# A scan over the share of Li replaced by Na to reach a wanted density for LiC (Immm)

This search asks which share of Li replaced by Na gives LiC (Immm) a density of 1.62 g/cm³, within 0.01 g/cm³. The calculations are done with PBEsol in the unnamed plane-wave code. Runs can be done at 0, 33.3, 50, 83.3 and 100 %, but not at any setting in between or beyond.

Our starting point is 50 %, which gives 1.50 g/cm³. That is too low, and one run does not show which way to go, so a second run is made at 100 %. It gives 1.66 g/cm³.

From a straight line through the two latest results, the target should be reached at about 88 %. Running at 83.3 %, the nearest option, gives 1.62 g/cm³. This run at 83.3 %, with 1.62 g/cm³, is close enough to 1.62 g/cm³, and the search ends here after three runs.